# Finding the biaxial strain in the (0001) plane at which In2AsN (P3m1) reaches a set mean nearest-neighbour distance

At which biaxial strain in the (0001) plane does the mean nearest-neighbour distance of In2AsN (P3m1) come to 2.3337 Å? The tolerance is 0.0007 Å. Runs are done with PBE in VASP. Calculations can be done for -1.5, -0.75, 0, +0.75 and +1.5 % and for no other settings.

First setting +0.75 %. The value comes out as 2.3443 Å. Current value: too high. Since stretching a crystal usually moves its atoms apart, the search moves toward -0.75 %. The run at -0.75 % gives 2.3372 Å. The last two points on a straight line give about -1.49 % for the target. The run goes to -1.5 %, the nearest option, and gives 2.3339 Å. This lies within the tolerance. The search ends.